Here we have 13 lithium-doped crystals. We want one whose substitution energy is -0.46 eV, give or take 0.05 eV. The runs use PBEsol in GPAW 26.7.0, one candidate at a time.

Below is the change in volume per atom of each candidate, as found in earlier calculations.

| candidate | crystal structure | defect | change in volume (%) |
|---|---|---|---|
| Al3NiCu | P-3m1 | Li-doped, cell of 30 atoms | 0.491 |
| NaI | rock salt | Li-doped, cell of 32 atoms | -1.311 |
| ZnS | P6_3mc | Li-doped, cell of 36 atoms | -0.125 |
| Ti2Zn3Ge3 | C2/m | Li-doped, cell of 24 atoms | -0.184 |
| Be3Te2S | Cc | Li-doped, cell of 36 atoms | 1.075 |
| Si2GeC | Pmm2 | Li-doped, cell of 32 atoms | -4.264 |
| Al2Cu | I4/mcm | Li-doped, cell of 24 atoms | 0.604 |
| SnC | R-3m | Li-doped, cell of 28 atoms | -0.380 |
| MgCd4Te2Se3 | Cm | Li-doped, cell of 30 atoms | -1.380 |
| BeGeP2 | I-42d | Li-doped, cell of 32 atoms | 1.458 |
| SnPb3Te4 | R3m | Li-doped, cell of 32 atoms | -1.128 |
| Zn3Cd3SeS5 | Cm | Li-doped, cell of 24 atoms | -0.331 |
| ZnCd3Se4 | P-43m | Li-doped, cell of 32 atoms | 0.087 |

Earlier results hold a useful hint for lithium-doped crystals. Those with a larger change in volume per atom tend to have a higher substitution energy. So the change in volume per atom guides the search.

First we calculate Li-doped Be3Te2S. Its substitution energy is 0.32 eV.

The value is above the target. Next comes Li-doped SnC, whose change in volume per atom is smaller at -0.380 %. The result is -0.48 eV.

So this is the crystal we were looking for.